**Tuning the mean nearest-neighbour distance of TiSi6C7 (R3m) through the biaxial strain in the (0001) plane**

We look for the biaxial strain in the (0001) plane that gives TiSi6C7 (R3m) a mean nearest-neighbour distance of 1.880 Å, within 0.001 Å, using PBEsol calculations in VASP. The available runs cover -1.5, -0.75, 0, +0.75 and +1.5 % and nothing in between.

Starting from 0 %, the calculation gives 1.897 Å.

The value so far is too high. Since stretching a crystal usually moves its atoms apart, the next setting to try is -0.75 %, which gives 1.889 Å.

Treating the change between the last two runs as linear, we expect the target near -1.59 %. The run at -1.5 %, the nearest available, gives 1.880 Å.

This result falls inside the tolerance, and the search stops here.